Which pressure yields a mean nearest-neighbour distance of 1.961 Å (within 0.002 Å) for AlGaIn2N4 (P3m1)? We answer with revPBE calculations in SIESTA 5.4.2. Runs are possible at 0, 3, 6, 9 and 12 GPa, and at no other setting.

We start at 0 GPa and obtain 2.009 Å. The current result is too high. We use the fact that pressure usually brings the atoms closer together and choose 3 GPa as the next setting. This run gives 1.995 Å. The linear estimate from the last two runs points to about 10.3 GPa. We run at 9 GPa, the closest available setting, and obtain 1.972 Å. A linear estimate puts the target at about 11.9 GPa. The closest available setting is 12 GPa, which yields 1.961 Å. That is close enough to the target 1.961 Å, and the search ends. It takes four runs in total.